### Data on crystals of space group C2: selection by effective electron mass

Sought: a crystal among 10 crystals of space group C2 whose effective electron mass is 0.531 mₑ, within 0.030 mₑ. The effective electron mass is obtained with r2SCAN in the unnamed code, for one candidate at a time.

Earlier calculations provide the band gap of every candidate. The values are shown below.

| candidate | band gap (eV) |
|---|---|
| Zn2Sn2As3P | 0.5 |
| ZnAu2SiSe2S2 | 1.0 |
| Ga2Cu2SeS3 | 1.1 |
| Li2Ga2Se3S | 2.9 |
| Si3SnO8 | 4.3 |
| Al2Ag2Se3S | 2.0 |
| SiGe2SnO8 | 3.7 |
| In2Cu2Te3S | 0.4 |
| Al2GaAg3Se6 | 0.9 |
| LuScSi2O7 | 5.3 |

The choice was guided by earlier results for crystals of space group C2, in which the effective electron mass is mostly larger where the band gap is larger. The search begins with Li2Ga2Se3S, which gives 0.298 mₑ. A crystal with a larger band gap is required, as the last value is too low. SiGe2SnO8, whose band gap is 3.7 eV, yields 0.532 mₑ. The target 0.531 mₑ is thereby met, so this crystal was taken as the one looked for.